# Biaxial strain in the (001) plane needed for a chosen density in MnCoNiPt (Pmmm)

This search uses PBEsol in Quantum ESPRESSO 7.5 to find out at which biaxial strain in the (001) plane the density of MnCoNiPt (Pmmm) comes to 12.42 g/cm³, within 0.03 g/cm³. The available settings are limited to -1.5, 0, +1.5 and +3 %.

At -1.5 %, the first result is 13.06 g/cm³. 0 % comes next, because the value is too high and stretching a crystal usually lowers its density. This run gives 12.86 g/cm³.

A linear estimate from the last two runs points to about +3.3 %. The closest setting we can use is +3 %, and it gives 12.41 g/cm³. Close enough to 12.42 g/cm³, so no further runs are needed.

Here are all the runs from above, in the order they were carried out.

| strain (%) | density (g/cm³) |
|---|---|
| -1.5 | 13.06 |
| 0 | 12.86 |
| 3 | 12.41 |